### Finding the share of Si replaced by Ge that gives WSi2 (I4/mmm) a chosen lattice parameter c

This section determines the share of Si replaced by Ge that brings the lattice parameter c of WSi2 (I4/mmm) to 8.1334 Å within 0.0200 Å. The calculations use r2SCAN in the unnamed code. The calculations cover only the settings 0, 12.5, 62.5, 87.5 and 100 %.

The first run, at 100 %, gives 8.1779 Å. An extreme setting starts the search, and its result exceeds the target. This leaves candidates on one side only. Among them, 62.5 % comes next and gives 8.0363 Å. A straight line through the last two runs reaches the target at about 88 %. The nearest available setting is 87.5 %, and it gives 8.1301 Å. This meets the target 8.1334 Å within the tolerance and ends the search after three runs.